**Which of the crystals that contain tin has the wanted transverse speed of sound**

The question was which of these 11 crystals that contain tin has a transverse speed of sound of 1.948 km/s, give or take 0.050 km/s. I ran the candidates one by one with PET-OMAD-S in UPET 0.3.1. The table lists the mean nearest-neighbour distance of every candidate. These values come from earlier calculations.

| candidate | structure | mean nearest-neighbour distance (Å) |
|---|---|---|
| HgSnAsN | P3m1 | 2.2616 |
| Si3Sn7 | Imm2 | 2.7595 |
| Cu2AgSn | P2_1/m | 2.6377 |
| Hf4Ni4GeSn3 | P-43m | 2.5739 |
| Mg2GeSnP4 | I-4 | 2.4064 |
| GeSn4C3 | Amm2 | 2.2476 |
| Si2GeSn | Fmm2 | 2.4427 |
| Sr3SnO | Pm-3m | 2.7563 |
| Cu3PtSn4 | P2/m | 2.6077 |
| InAu2Sn | P-3m1 | 2.7979 |
| Cd3Sn3B2C2 | P-6m2 | 2.2992 |

Earlier results help here. For crystals that contain tin, those with a larger mean nearest-neighbour distance mostly show a lower transverse speed of sound. So the mean nearest-neighbour distance guides the search. First up was GeSn4C3. The result was 2.823 km/s. The value was too high, so the next candidate needed a larger mean nearest-neighbour distance. Hf4Ni4GeSn3 has 2.5739 Å. Its result was 2.587 km/s. The result was above the target. So I went to a larger mean nearest-neighbour distance and chose InAu2Sn (2.7979 Å). That gave 1.394 km/s. The last two results, on a straight line, call for a mean nearest-neighbour distance near 2.6939 Å. Among the remaining crystals, Cu2AgSn is closest with 2.6377 Å. Its result was 1.770 km/s. Drawing a straight line through the last two points gives a mean nearest-neighbour distance of roughly 2.5619 Å. Cu3PtSn4, at 2.6077 Å, is the nearest one left. It gave 1.942 km/s. That matches 1.948 km/s within the tolerance. This is the one. It took five runs.